### Setting the ionisation energy of Al2Ga2AsP3 (R3m) by adjusting the thickness of a film with (11-20) faces

At which thickness of a film with (11-20) faces does the ionisation energy of Al2Ga2AsP3 (R3m) reach 5.474 eV, within 0.005 eV? Calculations with PBE in VASP 6.6.1 answer this. Runs are possible at 3.9, 5.9, 7.9 and 9.8 Å and at no other setting.

The search begins with a run at 7.9 Å, which gives 5.461 eV. Since the result is too low and one point alone does not give a direction, a second run follows at 5.9 Å. The result is 5.473 eV. The search is therefore complete after two runs, with the result within the tolerance.